Which crystal, of 10 crystals of three elements, reaches a maximum zone-centre phonon frequency without LO shift of 537.03 cm⁻¹, within 10.00 cm⁻¹? Candidates are calculated singly with PBEsol in SIESTA. Known values of the mean nearest-neighbour distance, from earlier calculations:

```
candidate,structure,mean nearest-neighbour distance (Å)
SrZn2Si2,Imm2,2.633
AlCu2Au,Heusler,2.610
LiIn2Rh,Heusler,2.798
ScInN2,P4/mmm,2.286
YScN2,P4/mmm,2.339
MgInPd2,Heusler,2.781
LaZnSi,P6_3/mmc,2.687
HfGeO4,Cmmm,1.954
Ti5V3Si8,Cmmm,2.535
Na2PdAs2,Cmcm,2.732
```

Earlier results for crystals of three elements show that those with a larger mean nearest-neighbour distance mostly have a lower maximum zone-centre phonon frequency without LO shift. This guides the choice of candidate.

The search starts with LaZnSi, which gives 340.35 cm⁻¹. The last result is too low. A smaller mean nearest-neighbour distance points to YScN2 (2.339 Å), which gives 530.04 cm⁻¹. This is the crystal that was looked for, so the search ends.